At which pressure does the volume per atom of AlNi (CsCl type) reach 11.522 Å³, within 0.010 Å³? Calculations with PBEsol in VASP are used to answer this. Calculations are available at 0, 1.5, 3 and 4.5 GPa and at no other settings.

At 0 GPa, the starting point, the result is 11.720 Å³. It is known that pressure lowers the volume per atom. Given a value that is too high, the search turns to 3 GPa, where the result is 11.527 Å³. With this result inside the tolerance, the search stops here, having taken two runs.